PBEsol calculations in SIESTA 5.4.2 are used to identify, among 15 crystals of space group Pmmm that contain platinum, a crystal whose net spin moment per atom equals 1.64 μB within 0.04 μB. One candidate is calculated at a time. The following table lists the candidates together with their density of states near the Fermi level, taken from earlier calculations.

```
candidate    DOS within 0.2 eV of the Fermi level (states/eV per atom)
Fe2Ni3Pt3                                                        0.824
CoNiPdPt                                                         1.387
Co2NiPt                                                          1.104
FeCoNiPt                                                         0.732
CoNiCuPt                                                         1.404
Ni3Pd2Pt3                                                        1.648
MnNiPdPt                                                         0.922
Co2PdPt                                                          1.178
Ni3Pt                                                            1.585
Fe2Co3Ni2Pt                                                      0.802
Fe2NiPt                                                          0.614
Mn2Ni3Pt3                                                        0.956
Fe3Co3Pt2                                                        0.992
MnCo2Pt                                                          1.601
Co2Ni3Pt3                                                        1.383
```

Among crystals of space group Pmmm that contain platinum, a smaller net spin moment per atom has mostly been found together with a higher density of states near the Fermi level in earlier work. The selection is guided accordingly.

The search begins with Mn2Ni3Pt3, for which a net spin moment per atom of 1.15 μB is calculated. A lower density of states near the Fermi level is sought next because the value is too low, and Fe2NiPt, with a density of states near the Fermi level of 0.614 states/eV per atom, gives 1.63 μB. With this value, the target of 1.64 μB is reached, and this crystal was taken as the answer after two runs.